A search over the share of Sc replaced by Zr for a target density of Sc2BC2 (I4/mmm)

For Sc2BC2 (I4/mmm), I determine with PBEsol calculations in VASP the share of Sc replaced by Zr at which the density comes to 5.514 g/cm³ within 0.100 g/cm³. The settings available to me were 0, 25, 50, 75 and 100 %, and I have no results in between.

I start at 0 % and obtain 3.582 g/cm³.

I began at an extreme of the setting range and obtained a value below the target. That left settings on one side only, and I continued with 50 %, which yielded 4.897 g/cm³.

Following a straight line through the last two runs, the target should lie near 73 %. The nearest available setting, 75 %, gives 5.521 g/cm³.

This is close enough to 5.514 g/cm³ to meet the tolerance, and I stopped there.